Calculations with r2SCAN in VASP are made for one candidate after another, to find which of 11 point defects in crystals that contain titanium has a substitution energy of 5.02 eV within 0.10 eV.

From earlier calculations, the candidates have the following values of change in volume per atom.

```
candidate   crystal structure                      defect  change in volume (%)
HfTi2CN2               I4/mmm   B-doped, cell of 30 atoms                  0.76
TiTa2MoC2                P3m1  Mn-doped, cell of 24 atoms                 -0.79
TiWC                     P3m1  Mg-doped, cell of 27 atoms                  0.42
TiCrP                   P-62m  Cu-doped, cell of 27 atoms                  0.54
TiTaC2                   R-3m  Cl-doped, cell of 28 atoms                  3.80
Ti3In                P6_3/mmc  Ga-doped, cell of 24 atoms                 -1.64
Hf3TiC4                 Pm-3m  Si-doped, cell of 32 atoms                  3.00
Ti2AlN               P6_3/mmc  Se-doped, cell of 32 atoms                  4.47
TiBe12                 I4/mmm  Hf-doped, cell of 52 atoms                  1.12
Zr2HfTi2N5                 Cm   O-doped, cell of 30 atoms                  0.09
TiVSi2                   Cmmm  Mn-doped, cell of 32 atoms                 -0.22
```

Earlier results for point defects in crystals that contain titanium show that those with a larger change in volume per atom mostly have a higher substitution energy. This guides the choice of candidates.

1. The first candidate is Mn-doped TiTa2MoC2, whose substitution energy comes out as 1.38 eV.
2. As the value is below the target, Cl-doped TiTaC2 is tried next, having a larger change in volume per atom (3.80 %). It yields 2.00 eV.
3. This is too low, so a crystal with a larger change in volume per atom is taken next: Se-doped Ti2AlN, whose change in volume per atom is 4.47 %. It gives 5.06 eV.

This crystal fulfils the requirement. No further candidates are examined.